# Tuning the minimum direct gap of SiO2 (P3_221) by thickness of a film with (0001) faces

This search looks for the thickness of a film with (0001) faces that gives SiO2 (P3_221) a minimum direct gap of 4.61 eV, within 0.01 eV. All runs use r2SCAN in GPAW. The choice is limited to 5.5, 7.3, 9.1 and 10.9 Å. Runs at other settings are not possible.

At 9.1 Å, the first calculation gives 4.57 eV. This is too low. One run does not show which way to go, so a second run is made at 7.3 Å. It gives 4.47 eV. The last step went the wrong way. The next run is at 10.9 Å, on the other side. It gives 4.61 eV. The target was 4.61 eV. This result is within the tolerance. No further runs are needed.

The table below gives every run described above, in order.

| thickness (Å) | minimum direct gap (eV) |
|---|---|
| 9.1 | 4.57 |
| 7.3 | 4.47 |
| 10.9 | 4.61 |